Find the strain along [0001] under uniaxial stress at which MgZnO2 (R-3m) has a density of 5.339 g/cm³, within 0.006 g/cm³. The runs use PBEsol+D3 in SIESTA. Runs are possible only at -2, -1, 0, +1 and +2 %.

Start at +2 %: the result is 5.309 g/cm³. Because stretching a crystal usually lowers its density, a result that is too low calls for +1 % next. It gives 5.342 g/cm³. This lies within the tolerance, so the search ends after two runs.